The goal is the biaxial strain in the (100) plane at which Hf2Nb3 (Fmmm) has a density of 10.810 g/cm³, to within 0.007 g/cm³. Runs use PBE in VASP 6.6.1. Runs are only possible at the settings -0.75, 0, +0.75 and +1.5 %.

The first run, at +1.5 %, gives 10.665 g/cm³. The value so far is too low. Since stretching a crystal usually lowers its density, the next setting is +0.75 %, which gives 10.717 g/cm³. From a linear estimate the target lies at about -0.59 %. Running at the nearest setting, -0.75 %, yields 10.806 g/cm³. This matches the target of 10.810 g/cm³ within tolerance. The search stops after three runs.